Solution sheet: strain along [11-20] under uniaxial stress and the maximum zone-centre phonon frequency without LO shift of NaN3 (R-3m)

For NaN3 (R-3m), the maximum zone-centre phonon frequency without LO shift should be 2242 cm⁻¹, within 1 cm⁻¹. Which strain along [11-20] under uniaxial stress gives this? PBEsol calculations in VASP are used to find out. The available settings are 0, +1, +2 and +3 %, and no others.

The first run is at 0 %. It gives 2251 cm⁻¹. Run one used an end setting and came out too high. That leaves settings on one side only. Next is +1 %, which gives 2248 cm⁻¹. A linear estimate from the last two runs gives about +3.0 %. The closest setting we can use is +3 %. The result is 2242 cm⁻¹. This is within the tolerance. The search ends.